The goal is a mean nearest-neighbour distance of 2.216 Å for BaSrNb2O6 (Fm-3m), with a tolerance of 0.002 Å, and the setting we vary is the biaxial strain in the (001) plane. Each run is a MACE-MPA-0 calculation in MACE 0.3.16. We can only run the calculation at a fixed set of settings, namely -2.25, -1.5, -0.75 and 0 %.

So first we try 0 %. That gives 2.228 Å. The value so far is too high. We know that stretching a crystal usually moves its atoms apart, so the next setting should lie on the side that corrects this. That points to -0.75 %, which gives 2.216 Å. So the result falls within the tolerance, and the search is finished after two runs.